Which of 9 crystals of four elements has a band gap of 0.66 eV, within 0.04 eV? Candidates are calculated one by one, using PBEsol+D3(BJ) in GPAW. Before these calculations, all structures had been relaxed using r2SCAN. The candidates and their known mean atomic masses are listed below.

| candidate | mean atomic mass (u) |
|---|---|
| In5CuAgSn (P4mm) | 108 |
| AlGa3B2N6 (Cm) | 28 |
| Ga3InAsP3 (Cm) | 61 |
| ZnCu2GeTe4 (I-42m) | 97 |
| In6SbAs4P (P3m1) | 95 |
| AlGaIn4N6 (Cm) | 53 |
| BeCd5Se3S3 (P3m1) | 75 |
| AlInAsP (Cm) | 62 |
| Al3Ga2P4N (Imm2) | 36 |

Past results for crystals of four elements suggest that a higher mean atomic mass mostly means a smaller band gap, and this is used to guide the search.

1. Starting with Al3Ga2P4N, the band gap comes out at 0.71 eV.
2. Since the value is too high, the search moves to a higher mean atomic mass and takes AlGaIn4N6 (53 u), which yields 0.62 eV.

This crystal meets the requirement, and no further candidates need checking.